In this part I wanted to find out which of 8 crystals of four elements has a bulk modulus of 102.99 GPa, within 7.00 GPa. I calculated the bulk modulus for one candidate at a time with PBEsol in the unnamed plane-wave code.

The table below lists the volume per atom of each candidate, taken from earlier calculations.

```
candidate	structure	volume per atom (Å³)
LuV4AgO12	P-1	14.633
NbMnGaCo	F-43m	12.661
ZnCdHgO3	C2/m	13.194
AlAgHg2Te4	I-42m	32.102
Si3Ge2SnN8	C2/m	9.638
Mg8Te3Se4S	R-3m	21.965
Al2GaInSb4	R3m	30.317
AlGaBP3	P3m1	17.295
```

Earlier results for crystals of four elements show that those with a larger volume per atom mostly have a lower bulk modulus. I used this to guide my choice.

The first candidate I calculated was AlAgHg2Te4, and its bulk modulus came out as 45.68 GPa. The value was too low. I therefore picked Al2GaInSb4, with a smaller volume per atom of 30.317 Å³, and got 49.88 GPa. Since the result was below the target, I moved to a smaller volume per atom and tried AlGaBP3 (17.295 Å³), which gave 99.19 GPa. This crystal is the one I was looking for, so the search ended there.